**Finding the biaxial strain in the (001) plane that gives ZrTa4C5 (C2/m) the wanted density**

At what biaxial strain in the (001) plane does the density of ZrTa4C5 (C2/m) come to 12.26 g/cm³, within 0.02 g/cm³? This is settled by calculations with UPET using PET-MAD-S 1.6. Only the settings 0, +0.8, +1.6 and +2.4 % are accessible to the calculations, which restricts the comparison to these points.

The first run, at 0 %, gives 12.67 g/cm³. The result so far was too high, and since stretching a crystal usually lowers its density, the next run used +1.6 %, which gave 12.40 g/cm³. A linear estimate based on the two latest runs gives roughly +2.43 %, and the calculation at the closest available setting, +2.4 %, returns 12.27 g/cm³. This lies within the tolerance, and the search ended there.